Calculations with HSE06, run in PySCF, can tell us at which pressure the band gap of InAs (zinc blende) comes to 0.37 eV, within a tolerance of 0.02 eV. The crystal structures used here had been relaxed beforehand with a different method, PBEsol. The calculations can only be carried out at a fixed set of settings, namely 0, 1.5, 3 and 4.5 GPa.

We begin at 0 GPa, which gives 0.22 eV. The first run already used a setting at one end of the available range, and its result came out too low. That leaves only settings on one side to try, so the next run uses 3 GPa. It gives 0.50 eV. Following a straight line through the latest two runs leads to roughly 1.6 GPa. At 1.5 GPa, the closest setting, the value is 0.37 eV. The value now falls within the accepted range around the target, so the search is complete after three runs.

Here are the same runs again, set out in a table in the sequence in which they were done.

```
pressure (GPa)  band gap (eV)
0                        0.22
3                        0.50
1.5                      0.37
```